Calculations with PBE in GPAW were used to establish the pressure at which LiZnB2 (P-6m2) attained a lattice parameter a of 3.8415 Å, with a tolerance of 0.0040 Å. The grid of settings comprised 0, 2, 4 and 6 GPa only.

Starting at 0 GPa, we obtained 3.8742 Å. Because pressure usually shortens the lattice parameters, and the result up to that point was too high, 4 GPa was chosen next. It gave 3.8160 Å. A straight line through the last two runs reached the target at about 2.2 GPa. The nearest available setting was 2 GPa, which gave 3.8437 Å. The value was within the tolerance, and the search was complete after three runs.